## Finding a crystal with a chosen minimum direct gap among crystals of space group Cm

Among 15 crystals of space group Cm, which one reaches a minimum direct gap of 1.47 eV, within 0.05 eV? We calculate the minimum direct gap with LDA in GPAW, candidate by candidate. Before these calculations, all structures had been relaxed with PBE+D3(BJ). For each candidate, the mean atomic mass is already known:

```
candidate   mean atomic mass (u)
Bi4Te3S3                  131.49
ZnSnS2                     62.05
MoTeS                      85.20
Ga2TeSe                    86.50
In6Se5S                    92.99
Li3AuH4O4                  23.82
PtSn2Se4S2                 90.28
AlGaIn2Se6                 80.02
Mo4Te3S5                   77.24
Hf3Se2S4                   91.29
MoSeS                      68.99
Al6Se5S                    49.07
As4P3Br3                   63.23
W2MoSe2S4                  83.31
Ga6Se5S                    70.44
```

We know something from earlier results. In crystals of space group Cm, the minimum direct gap is mostly smaller when the mean atomic mass is higher. The search uses this. Starting with Mo4Te3S5, we obtain 0.90 eV. The result is too low. As4P3Br3 has a lower mean atomic mass, namely 63.23 u. It comes out at 0.32 eV. The rule of thumb does not hold for As4P3Br3. Its result moved away from the target. Clearly, the mean atomic mass is not the only factor. We are below the target. We pick a crystal with a lower mean atomic mass. That is Li3AuH4O4, with 23.82 u, and it gives 2.81 eV. Linear estimate from the last two results: mean atomic mass about 45.03 u. Closest remaining candidate Al6Se5S (49.07 u) gives 1.50 eV. Al6Se5S gives 1.50 eV, close enough to 1.47 eV. We stop here, after four runs.